## A target gap between filled and empty levels among point defects in crystals that contain zirconium

Aim: among 8 point defects in crystals that contain zirconium, find one with a gap between filled and empty levels of 2.38 eV, within 0.20 eV. Candidates are calculated one by one with HSE06 in the unnamed plane-wave code.

Each candidate has a known distance to the site's neighbours from earlier calculations. They are as follows.

| candidate | crystal structure | defect | mean distance to neighbours (Å) |
|---|---|---|---|
| Zr3TiO8 | P-43m | Hf-doped, cell of 48 atoms | 1.9941 |
| ZrSiO4 | I4_1/a | S-doped, cell of 24 atoms | 2.1599 |
| ScZrAgS4 | Imma | Cl-doped, cell of 28 atoms | 2.7670 |
| SrZrO3 | Pnma | 8.33% P | 2.5646 |
| Ba2ZrO4 | I4/mmm | S-doped, cell of 35 atoms | 2.4777 |
| ZrO2 | P4_2/nmc | Rh-doped, cell of 48 atoms | 1.9691 |
| BaZrO3 | I4/mcm | Bi-doped, cell of 40 atoms | 2.1900 |
| ZrZnN2 | P3m1 | P-doped, cell of 36 atoms | 2.4707 |

Earlier results for point defects in crystals that contain zirconium show that those with a larger distance to the site's neighbours mostly have a smaller gap between filled and empty levels. This guides the choice here, though the rule is drawn from point defects in crystals that contain zirconium only. Starting with Bi-doped BaZrO3, the result is 0.00 eV. The result falls short. Choosing a smaller distance to the site's neighbours leads to Rh-doped ZrO2 (1.9691 Å), which gives 2.40 eV. This is the crystal in question, and the search ends.